Matching a desired maximum zone-centre phonon frequency without LO shift within a set of crystals that contain copper

We look for a crystal among 12 crystals that contain copper whose maximum zone-centre phonon frequency without LO shift is 182 cm⁻¹, to within 20 cm⁻¹. Each candidate is calculated in turn with SevenNet-l3i5, using SevenNet. The following table lists the volume per atom of each candidate, taken from earlier calculations.

```
candidate,structure,volume per atom (Å³)
InCuO2,R-3m,14.188
ZrCdCu2Se4,I-42m,25.366
ZnCuO2,R-3m,9.914
LiZr4CuS8,F-43m,20.871
Ni2Cu3AgSn2,Pm,14.681
CuRu3,R-3m,13.829
BaSrCuO3,Imm2,16.324
BeCu3O4,P3m1,10.266
InCuSe2,P-4m2,25.441
TiCu,R-3m,14.932
CuAgIrRu,P4mm,14.799
CuAuPtSn,F-43m,17.027
```

For crystals that contain copper, previous results indicate that the maximum zone-centre phonon frequency without LO shift is mostly lower where the volume per atom is larger. This trend is used to choose candidates.

The search begins with ZrCdCu2Se4. Its calculated maximum zone-centre phonon frequency without LO shift is 222 cm⁻¹. This is too high, so a crystal with a larger volume per atom is next: InCuSe2, whose volume per atom is 25.441 Å³. It gives 196 cm⁻¹. Since this is within the tolerance of the target, no further crystals need to be examined.